We have 11 crystals that contain bismuth and want one whose band gap is 2.220 eV, give or take 0.100 eV. The band gap is calculated with VASP 6.6.1 at the HSE03 level, one crystal at a time. The crystal structures used here had already been relaxed with PBEsol, which is a different method.

We can make use of the mean atomic mass, which is known for every candidate and given in this table.

```
candidate                  mean atomic mass (u)
Ba3Na3BiP2 (P-6)                             84
AlBiO3 (cubic perovskite)                    57
Ba2TaBiO6 (R-3)                              76
Bi2SO2 (I4/mmm)                              96
MnCdBi2 (P4/nmm)                            146
Li9BiSb2 (Immm)                              43
AlGaInBiSb4 (I-4)                           113
In5BiSb4 (R3m)                              127
MgZnBi4O12 (Pm)                              62
KHf2BiO6 (P4/mmm)                            70
Ca3BiN (Pm-3m)                               69
```

A helpful pattern from earlier results on crystals that contain bismuth is that a higher mean atomic mass usually comes with a smaller band gap. We follow it when choosing. The search starts with Ba2TaBiO6, for which we obtain 3.371 eV. Since the value is too high, we look for a higher mean atomic mass. AlGaInBiSb4 has 113 u, and its result is 0.000 eV. The last two results define a straight line that reaches the target at a mean atomic mass of about 89 u. Ba3Na3BiP2, with 84 u, is the closest of the remaining crystals, and it gives 0.935 eV. It is worth pausing to see why we stop here. The guiding rule, together with what we have calculated, tells us that mean atomic mass ought to lie between 76 u and 84 u. When we check the remaining candidates, none of them does. The best result we obtained was for Ba2TaBiO6, at 3.371 eV, after three runs in all.